### Finding the share of O replaced by S at which MgO (rock salt) reaches a given mean nearest-neighbour distance

We seek the share of O replaced by S at which MgO (rock salt) has a mean nearest-neighbour distance of 2.37 Å, to within 0.03 Å. The mean nearest-neighbour distance is calculated with revTPSS using VASP 6.6.1. Consider only 0, 25, 50 and 100 %, since runs at any other setting are not possible here.

The first run, at 25 %, gives 2.28 Å. The value is below the target, and a single point gives no direction. We therefore try 100 %, which gives 2.61 Å. The line through the two most recent results meets the target at roughly 45 %. Rounded to an available setting, this is 50 %, giving 2.39 Å. The target is met at 50 %, where the calculation gives 2.39 Å. This required three runs.